Finding a crystal with a set electron–phonon coupling constant among crystals of four elements

Goal: find among 8 crystals of four elements a crystal whose electron–phonon coupling constant is 0.18, within 0.02. Each candidate was calculated separately with PBEsol in the unnamed plane-wave code. Each candidate's Drude plasma energy had been calculated earlier. These values are given below.

```
candidate  structure  Drude plasma energy (eV)
TiNbPtRu        P4mm                      3.87
AlWMoC          P3m1                      4.19
LaNi2B2C      I4/mmm                      4.68
Sr2NiCuP2      P-6m2                      3.45
TiTaNbC3        Imm2                      6.36
TaAlNiCu        P4mm                      6.11
LaRh2B2C      I4/mmm                      4.44
WMoSi2Ge2       Amm2                      2.43
```

The choice followed earlier results for crystals of four elements, in which a higher Drude plasma energy was mostly accompanied by a larger electron–phonon coupling constant.

1. The first candidate was AlWMoC, and its electron–phonon coupling constant came out as 0.57.
2. The value was above the target. We moved to a lower Drude plasma energy and took WMoSi2Ge2 (2.43 eV), which gave 0.11.
3. This was too low, so a crystal with a higher Drude plasma energy came next: Sr2NiCuP2, whose Drude plasma energy is 3.45 eV. It gave 0.21.

The search ended without a match. Based on the results so far and the rule that guided the search, the wanted crystal should have had a Drude plasma energy between 2.43 eV and 3.45 eV, but none of the untried candidates fell in that range. The closest result was that of Sr2NiCuP2, at 0.21.